At which strain along [100] under uniaxial stress does the volume per atom of AlGa3In2N6 (Cm) reach 12.309 Å³, within 0.004 Å³? Calculations with LDA in CP2K answer this. The data set covers 0, +0.5, +1 and +1.5 % and no other settings.

First run: at +1.5 %, 12.396 Å³. The last value was too high. It is known that stretching a crystal usually gives it more volume. The next run therefore uses +1 %, and the result is 12.368 Å³. Drawing a straight line through the last two results puts the target near −0.05 %. The closest setting we can use is 0 %. The result is 12.310 Å³. This is close enough to 12.309 Å³. The search is complete.

Below is the full list of runs, in the order they were made.

\begin{tabular}{lr}
\hline
strain (\%) & volume per atom (Å³) \\
\hline
1.5 & 12.396 \\
1 & 12.368 \\
0 & 12.310 \\
\hline
\end{tabular}